## Finding the biaxial strain in the (10-10) plane that gives CaZn2P2 (P-3m1) the wanted mean nearest-neighbour distance

The question here is what biaxial strain in the (10-10) plane brings the mean nearest-neighbour distance of CaZn2P2 (P-3m1) to 2.4687 Å, to within 0.0020 Å. Calculations with PBEsol in VASP answer it. Calculations were possible at -3, -1.5, 0, +1.5 and +3 %, and at no other settings.

The first calculation, at 0 %, gives 2.5063 Å. The value so far is too high. Since stretching a crystal usually moves its atoms apart, the next run goes to -3 %, which gives 2.4684 Å. That is within the tolerance, so the search stops here.